We want a crystal with a minimum direct gap of 0.7 eV, give or take 0.1 eV, from a set of 13 crystals that contain antimony. Each candidate gets its own LDA calculation in Quantum ESPRESSO. The structures come from an earlier relaxation with PBEsol. The candidates and their known mean atomic mass are as follows.

\begin{tabular}{lrr}
\hline
candidate & structure & mean atomic mass (u) \\
\hline
Al2SbAs & P3m1 & 62.7 \\
Na3SbS4 & I-43m & 39.9 \\
AlBSbAs & R3m & 58.6 \\
K2SrSb2O7 & I4/mmm & 43.4 \\
Rb3Sb2Cl9 & P321 & 58.5 \\
Tl3SbS3 & R3m & 118.7 \\
Na3SbS3 & R3c & 41.0 \\
Al5SbAs4 & R3m & 55.6 \\
IrSbTe & Pca2\_1 & 147.2 \\
Cu3SbS3 & R3c & 58.4 \\
SbO2 & C2/c & 51.3 \\
AlIn2SbP2 & Imm2 & 73.4 \\
BaSb2O6 & P-31m & 53.0 \\
\hline
\end{tabular}

Earlier results for crystals that contain antimony show that those with a higher mean atomic mass mostly have a smaller minimum direct gap. We use this to choose the next candidate.

1. We start with BaSb2O6 and get 3.1 eV.
2. The result is too high. We move to IrSbTe, whose mean atomic mass is higher at 147.2 u, and get 0.8 eV.

Found it after two runs. The search ends.